Locating the biaxial strain in the (11-20) plane at which ZnTe (P6_422) reaches a target maximum zone-centre phonon frequency without LO shift

For ZnTe (P6_422), we vary the biaxial strain in the (11-20) plane until the maximum zone-centre phonon frequency without LO shift matches 221.10 cm⁻¹ within 2.00 cm⁻¹. All runs use WC in SIESTA 5.4.2. The available settings are limited to -2.4, -1.2, 0, +1.2 and +2.4 %.

We start at −1.2 % and obtain 226.81 cm⁻¹. The result lies above the target, so we probe −2.4 % to see which way the value moves. This run gives 234.97 cm⁻¹. The last two runs define a straight line that meets the target at about −0.4 %. We therefore calculate at 0 %, the nearest option, which gives 217.41 cm⁻¹. The target of 221.10 cm⁻¹ falls between the results of the adjacent settings −1.2 % and 0 %. Both miss the tolerance, so the search finds no suitable setting. The best of the two is 0 %, which gives 217.41 cm⁻¹, and a straight line between the results meets the target at about −0.5 %.